The question is which of 14 crystals of space group Pm has an effective electron mass of 0.14 mₑ, within 0.03 mₑ. The effective electron mass is calculated with PBEsol in VASP 6.6.1, one candidate at a time.

The table below lists the minimum direct gap of each candidate. These values come from earlier calculations.

| candidate | minimum direct gap (eV) |
|---|---|
| ScGa2BN4 | 2.520 |
| Ga3AlN4 | 2.384 |
| Cd6TeSe3S2 | 0.313 |
| La2LuScO6 | 3.610 |
| ZrZnAl2N4 | 2.468 |
| ZnSnS2 | 1.310 |
| GeSnS2 | 0.832 |
| Al2Ga3InN6 | 1.447 |
| LaYH2O4 | 4.008 |
| Zn2BeHgTe4 | 0.815 |
| Al6Sb5As | 0.670 |
| Cs2PNO6 | 2.985 |
| NbZn2BiN4 | 1.089 |
| La8Se3N4O3 | 1.438 |

Candidates are chosen with one trend in mind. In earlier results for crystals of space group Pm, those with a larger minimum direct gap mostly show a larger effective electron mass.

The search starts with La2LuScO6. The result is 0.63 mₑ.

The value is too high. The next crystal, La8Se3N4O3, has a smaller minimum direct gap of 1.438 eV. The result is 0.85 mₑ.

The result for La8Se3N4O3 moved away from the target, against the rule of thumb. So the minimum direct gap is not all that counts. The search goes on. Since the value is too high, a smaller minimum direct gap is needed. Cd6TeSe3S2, with 0.313 eV, gives 0.06 mₑ.

A straight line through the last two results puts the target at a minimum direct gap of about 0.427 eV. Of the crystals left, Al6Sb5As comes nearest, with 0.670 eV. It gives 0.13 mₑ.

This crystal reaches 0.14 mₑ within the tolerance. The search stops here.